# The mean nearest-neighbour distance of MgZn2Cd2Te5 (Imm2) as a function of biaxial strain in the (001) plane

Calculations with PBEsol, run in VASP, were set up to find the biaxial strain in the (001) plane at which the mean nearest-neighbour distance of MgZn2Cd2Te5 (Imm2) reached 2.7166 Å, give or take 0.0010 Å. Only a fixed set of settings was available for the simulations: -2, -1, 0, +1 and +2 %.

At 0 %, the starting point, the result was 2.7052 Å. The value so far was too low. Since stretching a crystal usually moves its atoms apart, the next run used +2 %, which gave 2.7199 Å. The target lay between the results at 0 % and +2 %, so the next run was at +1 %, between them. It gave 2.7125 Å. Neither of the two neighbouring settings, +1 % and +2 %, gave a result within the tolerance, even though 2.7166 Å lay between their values. The best of them was +2 %, with 2.7199 Å. A straight line between the two results met the target at roughly +1.6 %.